Here are 12 crystals of space group Cm. We want one whose minimum direct gap comes to 3.65 eV, within 0.08 eV. Candidates are calculated one after another with r2SCAN in VASP. Each candidate's formation energy is already known from past calculations. The table gathers them in one place.

```
candidate	formation energy (eV/atom)
Al2In2BP5	-0.382
Zn2Al3InO8	-2.558
Ga4InP5	-0.477
Sc2Ge2Te4S	-0.837
Mg2SiSnO6	-2.556
Ta2O5	-3.057
ScAl2Ga2InN6	-1.048
Mg4TeSe2S	-1.392
Y3Sc2GaN6	-1.697
Al6GaAs6P	-0.620
GePbSb2TeSe4	-0.259
BeCd4Te3Se2	-0.605
```

The choice of candidates draws on a trend seen in crystals of space group Cm. There, a higher formation energy mostly goes with a smaller minimum direct gap.

First up is Al6GaAs6P, with a result of 2.01 eV.

That is too low, so the next candidate should have a lower formation energy. The choice is Mg2SiSnO6, whose formation energy is −2.556 eV/atom. It gives 2.95 eV.

This is below the target. A candidate with a lower formation energy should help, and Ta2O5 has one, at −3.057 eV/atom. Its result is 3.62 eV.

That result is close enough to the target of 3.65 eV. The search ends with this crystal.